This section determines the biaxial strain in the (001) plane at which the volume per atom of BAsO4 (I-4) reaches 11.631 Å³, within 0.010 Å³. The question is answered by calculations with r2SCAN in VASP 6.6.1. Only the settings 0, +0.5, +1 and +1.5 % are accessible to calculation.

At +0.5 %, the first run produces a value of 11.560 Å³.

The result so far is too low. The relation that stretching a crystal usually gives it more volume determines the side on which the search continues, and the calculation at +1.5 % yields 11.694 Å³.

A linear estimate based on the last two results places the target near +1.03 %. The run is therefore made at +1 %, the closest available setting, and yields 11.627 Å³.

The result is therefore close enough to the target of 11.631 Å³, and the search ends after three runs.